At which strain along [0001] under uniaxial stress does the Debye temperature of NaInO2 (R-3m) reach 473.5 K, within 0.7 K? Calculations with PBEsol in Quantum ESPRESSO are used to answer this. Calculations are available at -2.25, -1.5, -0.75 and 0 % and at no other settings.

The first run, at -1.5 %, gives 468.7 K. The value falls short of the target, but one run alone does not reveal which way the setting should change. A second run at 0 % gives 459.3 K.

Fitting a straight line to the last two runs gives an estimate of about -2.27 % for the target. With -2.25 % as the nearest available setting, the result is 473.1 K. With this result inside the tolerance, the search stops here, having taken three runs.

For reference, the table below lists every run in the sequence in which it was made.

```
strain (%)  elastic Debye temperature (K)
-1.5                                468.7
0                                   459.3
-2.25                               473.1
```